Screening films with (11-20) faces for a given ionisation energy

Which of 9 films with (11-20) faces has an ionisation energy of 7.212 eV, within 0.060 eV? The ionisation energy is calculated for one candidate at a time with PBE0@PBE in GPAW. The structures used here had first been relaxed with LDA. Earlier calculations give the band gap of each candidate:

| candidate | crystal structure | film | band gap (eV) |
|---|---|---|---|
| B3SbAsP(11-20) | P3m1 | 6.8 Å | 1.6 |
| Si3Ge(11-20) | P3m1 | 5.8 Å, H-capped | 3.5 |
| NaAlSeS(11-20) | R3m | 12.6 Å | 3.7 |
| SnC(11-20) | wurtzite | 5.3 Å, H-capped | 4.6 |
| Cs2ICl(11-20) | R-3m | 10.0 Å | 5.4 |
| NaNbO3(11-20) | R3c | 8.1 Å | 5.5 |
| Zn2CdTe3(11-20) | P3m1 | 4.3 Å | 3.8 |
| AlGaSbAs(11-20) | R3m | 8.3 Å | 2.0 |
| InAlN2(11-20) | P3m1 | 8.2 Å | 2.8 |

The choice of candidate follows a pattern seen earlier for films with (11-20) faces. Where the band gap is larger, the ionisation energy is mostly higher as well. For AlGaSbAs(11-20), calculated first, the result is 5.535 eV. This is too low, so a crystal with a larger band gap is next: SnC(11-20), with 4.6 eV. It gives 5.887 eV. The last value is too low. A larger band gap points to NaNbO3(11-20), at 5.5 eV, which gives 8.744 eV. A straight line through the last two results puts the target at a band gap of about 5.0 eV. Of the remaining candidates, Cs2ICl(11-20) comes nearest, with 5.4 eV, and it gives 6.212 eV. No crystal meeting the condition was found in four runs. Taken together with the guiding rule, the results narrow the wanted band gap to the interval between 5.4 eV and 5.5 eV. The untried candidates all lie outside it, so the search ends. The closest value obtained was 6.212 eV, for Cs2ICl(11-20).